For HfTeSe (single layer), which biaxial strain in its plane gives a mean nearest-neighbour distance of 2.7756 Å, within 0.0020 Å? We answer this with calculations in UPET 0.3.1, using PET-OMat-S. A run may be requested at 0, +1.2, +2.4 and +3.6 %, but not at any other setting.

The first run, at +1.2 %, gives 2.7627 Å. As things stand the result is too low. We know that stretching a crystal usually moves its atoms apart, and this points towards +3.6 %. That setting gives 2.7797 Å.

The results at +1.2 % and +3.6 % bracket the target. The next run is therefore at +2.4 %, between them, and yields 2.7711 Å. The target of 2.7756 Å lies between the results for +2.4 % and +3.6 %, which are neighbouring settings, yet neither result falls within the tolerance. The closer of the two is +3.6 %, with 2.7797 Å. A straight line between the two results reaches the target at about +3.0 %.

Below, the runs just described are listed in the order in which they took place.

```
strain (%)	mean nearest-neighbour distance (Å)
1.2	2.7627
3.6	2.7797
2.4	2.7711
```